**Searching among crystals of four elements for a target longitudinal speed of sound**

The aim is to find which of 13 crystals of four elements has a longitudinal speed of sound of 4.407 km/s, within 0.200 km/s. The longitudinal speed of sound is calculated for one candidate at a time with PET-OMAD-S in UPET 0.3.1.

For every candidate, the mean atomic mass is known beforehand, as shown below.

```
candidate           mean atomic mass (u)
Ti2WCN2 (P3m1)                      53.3
Al2In4SbAs5 (Cm)                    84.1
Y2Sc3AlN6 (Cm)                      35.3
Ti5NbAl2C4 (P3m1)                   36.2
Al2GaIn3As6 (P3m1)                  76.5
CuAg4AuSn6 (R-3)                   117.0
K3NaMg4Sb4 (I4mm)                   60.4
Si4GePb2C5 (Cm)                     55.0
In5AsP2N2 (Cm)                      73.9
TaSi3Ge2C2 (Cm)                     54.3
LiIn2BiS2 (I-4m2)                   84.9
V2ZnCdO7 (C2/m)                     35.6
Zr2TiMoSi8 (Amm2)                   45.9
```

For crystals of four elements, earlier results show that a higher mean atomic mass mostly goes with a lower longitudinal speed of sound, and the choice of candidates followed this trend.

The first calculation, for Zr2TiMoSi8, gives 7.062 km/s. Since the value is too high, the next candidate is Al2In4SbAs5, with a higher mean atomic mass of 84.1 u. Its result is 4.194 km/s. The value lies below the target. The next candidate, Al2GaIn3As6, has a lower mean atomic mass of 76.5 u and gives 4.428 km/s. The result matches the target of 4.407 km/s within the tolerance, so this crystal is the one sought.